The target is a lattice thermal conductivity at 300 K of 5.6 W/(m K) for CaClF (P4/nmm), with a tolerance of 0.2 W/(m K). The pressure is varied, and each setting is calculated with PBEsol in Quantum ESPRESSO 7.5. Only the values 0, 2, 4 and 6 GPa can be sampled in the calculations.

A first run at 0 GPa yields 3.3 W/(m K).

Run one used the outermost setting, and the value came out too low. The remaining settings are all on one side. The search moved to 4 GPa. This run gave 5.5 W/(m K). This result lies close enough to the target of 5.6 W/(m K). The search stops after two runs.